## Matching a prescribed band gap within a set of crystals of space group P3m1 that contain sulfur

This section seeks, among 8 crystals of space group P3m1 that contain sulfur, one whose band gap is 1.5 eV within 0.1 eV. Each candidate is calculated in turn with HSEsol in the unnamed plane-wave code. The crystal structures had been relaxed beforehand with PBE.

The mean atomic mass is already known for every candidate and is listed below.

```
candidate	mean atomic mass (u)
CdZnS2	60.5
Cd3Sn3Se5S	93.4
LaGd3S6	80.3
Be3Cd3Se5S	65.9
ZnHg2SeS2	101.6
Mg3Cd3Se5S	69.8
Zn3Cd3Se5S	80.0
Cd3Hg3Se5S	113.8
```

Earlier results for crystals of space group P3m1 that contain sulfur show that those with a higher mean atomic mass mostly have a smaller band gap. This guides the choice among the candidates.

1. A first calculation for CdZnS2 yields 2.2 eV.
2. To bring the value down, the next candidate is Zn3Cd3Se5S, whose mean atomic mass is higher at 80.0 u. The result is 1.5 eV.

The tolerance is satisfied, which identifies this crystal as the one the search was looking for.